Using the unnamed code with PBEsol, we look for the biaxial strain in the (0001) plane at which the volume per atom of ScTaC2 (R-3m) comes to 11.293 Å³, to within 0.020 Å³. Sampling is restricted to -0.8, 0, +0.8 and +1.6 %, with nothing in between.

Starting at +1.6 % yields 11.694 Å³. The value so far is too high. Since stretching a crystal usually gives it more volume, the next run moves to +0.8 %, which gives 11.564 Å³.

A straight line through the last two runs reaches the target at about -0.87 %. The nearest available setting, -0.8 %, gives 11.304 Å³. This falls within the tolerance, so the search for 11.293 Å³ ends with three runs.